## Search over thickness of a film with (11-20) faces for a chosen band gap of AlInP2 (R3m)

The band gap of AlInP2 (R3m) depends on the thickness of a film with (11-20) faces, and PBE runs in GPAW are used to find where it reaches 1.54 eV, within 0.04 eV. Runs are available only at the following settings: 4, 8.1, 12.1 and 16.2 Å.

The first run, at 4 Å, gives 2.13 eV. With the first run at an end of the range and its value too high, only one direction is left to explore. The workflow continues with 8.1 Å: 1.54 eV. The target of 1.54 eV is met within the tolerance after two runs.